For Co3Cu (P-6m2), the biaxial strain in the (0001) plane giving a volume per atom of 10.350 Å³ within 0.020 Å³ is searched for, using PBEsol as implemented in VASP. The settings considered here are restricted to -1.6, -0.8, 0, +0.8 and +1.6 %.

A first calculation at 0 % gives 10.595 Å³.

It is known that stretching a crystal usually gives it more volume. With the current value too high, the calculation was therefore repeated at -0.8 %, which yielded 10.480 Å³.

A straight line through the last two runs reaches the target at about -1.70 %. The nearest available setting, -1.6 %, gives 10.364 Å³.

The result is therefore sufficiently close to the target of 10.350 Å³, and no further runs were needed.